The task is to find, among 10 crystals that contain oxygen, a crystal with a band gap of 2.51 eV, to within 0.20 eV. Each candidate is calculated separately with HSE03 in VASP 6.6.1. The crystal structures were relaxed with PBE before these calculations. The following table gives the known mean atomic mass for each candidate.

```
candidate          mean atomic mass (u)
SiGeO4 (P2)                        27.5
HfWO5 (Pmm2)                       63.2
YCr2BiO6 (R3)                      49.8
LaAlO3 (P3m1)                      42.8
SnPbO3 (Amm2)                      74.8
TiSi3O8 (C2)                       21.7
SnSiO4 (P6_3mc)                    35.1
AlInCu2O4 (P-3m1)                  41.6
Mn2P2O7 (C2/m)                     25.8
MgV2GeO8 (Amm2)                    27.2
```

For crystals that contain oxygen, earlier results link a higher mean atomic mass to a smaller band gap in most cases. The choice of candidates follows this rule.

First we calculate TiSi3O8: the band gap is 5.88 eV.

The result exceeds the target. We pick a crystal with a higher mean atomic mass, YCr2BiO6 at 49.8 u, and obtain 2.65 eV.

The result matches the target of 2.51 eV, so this is the crystal sought. The search ends after two runs.